The question is which of 13 crystals of space group C2 reaches a band gap of 3.845 eV to within 0.200 eV. Candidates are calculated one after another with PBE in CP2K. Before these calculations, all structures were relaxed with PBEsol. Already available for all candidates is the mean atomic mass, tabulated below.

```
candidate    mean atomic mass (u)
Si3Pb3N8                    58.42
ZrTiSi2Ge2                  56.75
Sc3InSi4O14                 26.64
TiSi2O6                     22.23
Li2TaNbO6                   38.37
LaYTa2O8                    59.81
ZrSi2O6                     27.04
Nb4P4Se3S                   63.71
Ba4Si5Ge3                   75.64
Si3CO8                      18.69
HfTi                       113.18
YScSi2O7                    27.46
HfSi2O6                     36.74
```

Within crystals of space group C2, the mean atomic mass and the band gap have so far tended to move in opposite directions, those with a higher mean atomic mass mostly having a smaller band gap. This informs the selection.

The first candidate is Sc3InSi4O14, and its band gap comes out at 4.123 eV.

Since the value lies above the target, YScSi2O7 is chosen for its higher mean atomic mass of 27.46 u. Its result is 4.748 eV.

Deviation from the rule for YScSi2O7: result further from target. The mean atomic mass is not all that counts. Search continued. Since the value lies above the target, Li2TaNbO6 is chosen for its higher mean atomic mass of 38.37 u. Its result is 3.820 eV.

The result matches the target of 3.845 eV, so this crystal is the one looked for, found after three runs.